I looked for the biaxial strain in the (0001) plane at which HfTiNbN3 (P3m1) has a volume per atom of 10.45 Å³, allowing 0.01 Å³ either way, and used PBEsol in GPAW for every run. The available settings are -2.4, -1.6, -0.8 and 0 %. No runs are possible between or beyond these values.

My first run was at -2.4 %. It gave 10.19 Å³. The current value is too low. Stretching a crystal usually gives it more volume, so I chose -0.8 % as the next setting. It gave 10.36 Å³. Following a straight line through the last two runs leads to about +0.05 %. The nearest available setting, 0 %, gave 10.45 Å³. Since this lies within the tolerance, no further runs were needed. The search took three runs in total.